Selecting among crystals of two elements by minimum direct gap

The aim is to find, among 11 crystals of two elements, a crystal whose minimum direct gap comes to 1.83 eV within 0.07 eV. The minimum direct gap of one candidate at a time is calculated with WC in GPAW 26.7.0. Structural relaxation was done in a separate, earlier step with r2SCAN, and the values here were computed on the resulting structures.

Before any calculation of the target property, the mean atomic mass of every candidate was already available, as listed below.

| candidate | mean atomic mass (u) |
|---|---|
| ZnS (P6_3mc) | 48.7 |
| Ta2O5 (Cmmm) | 63.1 |
| SiO2 (P4_12_12) | 20.0 |
| IrAs2 (P2_1/c) | 114.0 |
| ZnS (zinc blende) | 48.7 |
| CdP2 (I4_122) | 58.1 |
| CsO (Immm) | 74.5 |
| MoN2 (P6_3/mmc) | 41.3 |
| PbSe (rock salt) | 143.1 |
| Ga2S3 (Cc) | 47.1 |
| CaC2 (rutile) | 21.4 |

In earlier results for crystals of two elements, a smaller minimum direct gap mostly appears together with a higher mean atomic mass, and the search used this relation to decide which candidates to calculate. Calculating SiO2 first yields a minimum direct gap of 6.10 eV. That result is too high, so the next candidate is a crystal with a higher mean atomic mass: PbSe, whose mean atomic mass is 143.1 u. It gives 0.32 eV. A straight line through the last two results puts the target at a mean atomic mass of about 110.9 u. Of the candidates left, IrAs2 comes closest, with 114.0 u, and gives 0.98 eV. From a straight line through the previous two points, the target should correspond to a mean atomic mass of about 76.5 u. The candidate nearest to this is CsO, with 74.5 u, which gives 1.82 eV. With this the search ended, since this crystal meets the target of 1.83 eV, after four runs in total.